For Al8Ni5Cu2Ir (Cmmm), I searched for the strain along [100] under uniaxial stress that gives a volume per atom of 12.299 Å³, within 0.005 Å³. The runs used PBEsol in VASP 6.6.1. The runs are limited to -2.4, -1.2, 0, +1.2 and +2.4 %.

Starting at 0 %, I got 12.263 Å³.

Right now the value is too low. Since stretching a crystal usually gives it more volume, I moved to +2.4 %. The value there is 12.298 Å³.

This is close enough to 12.299 Å³. The search ends after two runs.